This memo reports a search among 16 crystals that contain molybdenum for one with a formation energy of -0.658 eV/atom, to within 0.050 eV/atom. Candidates are calculated one after another with PBE using VASP 6.6.1. The mean atomic mass of every candidate is already known and is listed below.

| candidate | structure | mean atomic mass (u) |
|---|---|---|
| NiMo5 | P-6m2 | 89.74 |
| ZrMoN2 | R-3m | 53.80 |
| W4Mo | C2/m | 166.26 |
| MoPb2 | P6_222 | 170.12 |
| ZrTiMo2Si4 | Pmm2 | 55.42 |
| Hf2WMoSi8 | C222 | 71.79 |
| Ti3Mo3SiGe2 | P-62m | 67.20 |
| Ta5MoN6 | P-31m | 90.40 |
| PtMoSi | half-Heusler | 106.37 |
| Hf2TiMoN4 | R3m | 69.60 |
| HfMo3N4 | P2/m | 65.30 |
| NiMo3C3 | Cmcm | 54.65 |
| PdMoGe | P-62m | 91.67 |
| W2MoN3 | Amm2 | 84.28 |
| TiMo5 | P4/mmm | 87.94 |
| Ti4Mo2CN | P-3m1 | 51.17 |

Within crystals that contain molybdenum, the mean atomic mass and the formation energy have tended to rise together: those with a higher mean atomic mass mostly have a higher formation energy. This informs the choice.

1. A first calculation for PdMoGe returns -0.103 eV/atom.
2. Too high. Moving to a lower mean atomic mass, the next candidate is ZrMoN2 (53.80 u), which gives -0.940 eV/atom.
3. A straight line through the last two results puts the target at a mean atomic mass of about 66.56 u. Of the remaining candidates, Ti3Mo3SiGe2 comes nearest (67.20 u), and it gives -0.510 eV/atom.
4. Drawing a straight line through the last two points places the target near a mean atomic mass of 62.59 u. HfMo3N4 (65.30 u) is nearest among those left and gives -0.672 eV/atom.

Target of -0.658 eV/atom met. This crystal is the one the search was after.